The task is to find the share of Cl replaced by Br at which the density of Cs2NaLaCl6 (Fm-3m) reaches 3.915 g/cm³, to within 0.040 g/cm³. Calculations with SevenNet-l3i5+D3(BJ) in SevenNet 0.13.0 are used to answer it. Runs are limited to 0, 33.3, 66.7, 83.3 and 100 %, and no intermediate settings are available.

A first calculation at 0 % yields 3.218 g/cm³. Starting from an extreme setting produced a value that is too low, so every remaining candidate lies on the opposite side. Running 66.7 % next yields 3.716 g/cm³. On a linear estimate the target lies at roughly 93 %, so the next run was at 100 %. It gives 3.924 g/cm³. That lies within tolerance, and no further runs are needed.